# Picking a crystal from crystals of space group Pc by its longitudinal speed of sound

This page records a search among 10 crystals of space group Pc for a longitudinal speed of sound of 6.0 km/s (tolerance 0.1 km/s). Calculations were done one by one with PET-OMat-S in UPET 0.3.1. I collected the mean nearest-neighbour distance of the candidates from earlier calculations in this table:

```
candidate    mean nearest-neighbour distance (Å)
TiVO4                                      1.900
CoNi2PdPt                                  2.554
HfWN2O2                                    2.021
CeYZn2Cu2P4                                2.480
HfSnS4                                     2.560
HfNbO4                                     2.092
Na2AlGaTe4                                 2.767
Li2AlGaTe4                                 2.683
ZrWO4                                      2.107
Zn2GeSnN4                                  1.969
```

In earlier results for crystals of space group Pc, the longitudinal speed of sound is mostly lower when the mean nearest-neighbour distance is larger. This trend guides the choice.

I started with Zn2GeSnN4, which gives 6.3 km/s. Above the target, so I went to a larger mean nearest-neighbour distance. HfWN2O2 (2.021 Å) gives 6.0 km/s. This is the crystal I was looking for, so the search ends here.